Searching among crystals that contain gallium for a target band gap

The question here is which of 12 crystals that contain gallium has a band gap of 1.16 eV, within 0.20 eV. The band gap is calculated for one candidate at a time with r2SCAN in VASP. Earlier calculations give the volume per atom of each candidate, as listed below.

```
candidate	structure	volume per atom (Å³)
Ga2InSbAs2	Imm2	26.6
Al6GaSbAs6	Cm	23.7
Al4GaAs3N2	I-4m2	17.2
Mn4Ga5Ni	P4/mmm	13.2
Al3Ga2InAs6	P31m	23.7
GaHO2	Pmn2_1	7.9
YSc6GaN8	C2	11.7
LuAl2GaO6	R3	9.9
GaIn6SbAs6	R3m	28.6
Al2Ga2SiO8	Cm	10.0
Mg2VGaP4	I-4	22.0
Ba2TaGaO6	P4/mmm	13.3
```

Within crystals that contain gallium, earlier results show that the band gap is mostly smaller where the volume per atom is larger. This tendency guides the selection.

First, GaHO2 is calculated, giving a band gap of 4.05 eV.

Since the value is too high, a crystal with a larger volume per atom is chosen next. This is Mg2VGaP4, with 22.0 Å³, and it gives 0.26 eV.

From a straight line through the last two points, a volume per atom of about 18.7 Å³ should meet the target. The nearest candidate left is Al4GaAs3N2, at 17.2 Å³, giving 1.36 eV.

Since the result is close enough to the target of 1.16 eV, this is the crystal sought, found after three runs.